One at a time, 11 crystals that contain magnesium are calculated with r2SCAN in VASP until one has an elastic constant C12 of 114.1 GPa, within 4.0 GPa. From earlier calculations, the candidates have the following values of formation energy.

```
candidate       structure  formation energy (eV/atom)
Mg3CuO4             Pm-3m                     −2.4529
MgTiN2              I-42d                     −1.4896
MgAu            CsCl type                     −0.6254
Mg4SiGe            P4/mmm                     −0.2768
Mg2InAgSe4          I-42m                     −0.9976
MgTe          zinc blende                     −1.0576
CaMg2N2             P-3m1                     −1.0259
Mg3As2              P-3m1                     −0.7665
Mg4AsBr3Cl2         P-62m                     −1.5448
Mg2C         antifluorite                      0.1063
Mg2AlCuTe4          I-42m                     −0.7200
```

Among crystals that contain magnesium, a higher formation energy has mostly gone with a lower elastic constant C12 in earlier results. The search uses this as a guide, within crystals that contain magnesium.

1. First candidate: MgTe. It gives 32.4 GPa.
2. Since the value is too low, Mg3CuO4 is chosen for its lower formation energy of −2.4529 eV/atom. Its result is 116.7 GPa.

This is the crystal that was looked for, so the search ends here.